The biaxial strain in the (010) plane at which Al3InAs4 (Amm2) reaches a chosen mean nearest-neighbour distance

Using SevenNet-l3i5+D3(BJ) as run in SevenNet, calculations are performed for Al3InAs4 (Amm2) at several values of the biaxial strain in the (010) plane until its mean nearest-neighbour distance lies within 0.0006 Å of 2.4707 Å. Runs can be carried out only at -1.5, -1, -0.5 and 0 %, so the answer has to be found among these settings.

Starting at 0 %, the calculation returns 2.4796 Å. Stretching a crystal usually moves its atoms apart, as is known from physics. With the current value too high, this fixes the side on which the next setting lies, and -1 % was therefore run. Its result was 2.4710 Å. The value now agrees with the target of 2.4707 Å within the tolerance, and the search is complete after two runs.